Among 8 films with (110) faces, we looked for one with an ionisation energy of 5.12 eV, within 0.06 eV. The ionisation energy was calculated with r2SCAN in GPAW, candidate by candidate.

Earlier calculations gave the band gap of each candidate. The table lists them.

| candidate | crystal structure | film | band gap (eV) |
|---|---|---|---|
| ScInN2(110) | P4/mmm | 4.6 Å | 0.23 |
| ZrCoBi(110) | half-Heusler | 11.0 Å | 0.24 |
| SiC(110) | zinc blende | 4.6 Å, H-capped | 3.13 |
| ZnTe(110) | zinc blende | 8.6 Å | 2.34 |
| ZnSnSb2(110) | I-42d | 4.4 Å | 0.68 |
| SiGe(110) | zinc blende | 7.9 Å, H-capped | 1.48 |
| Si3Sn(110) | C2/m | 7.7 Å, H-capped | 1.89 |
| Ta2O5(110) | C2/c | 9.1 Å | 3.47 |

Earlier results for films with (110) faces showed a pattern. Those with a larger band gap mostly had a higher ionisation energy. This guided the choice.

A first calculation on ZnTe(110) gave an ionisation energy of 5.46 eV. The result was above the target. We chose SiGe(110), whose band gap was smaller at 1.48 eV. It gave 4.69 eV. A straight line through the last two results put the target at a band gap of about 1.96 eV. Of the crystals left, Si3Sn(110) came nearest, with 1.89 eV. It gave 5.13 eV. With 5.13 eV, Si3Sn(110) was close enough to 5.12 eV. The search used three runs.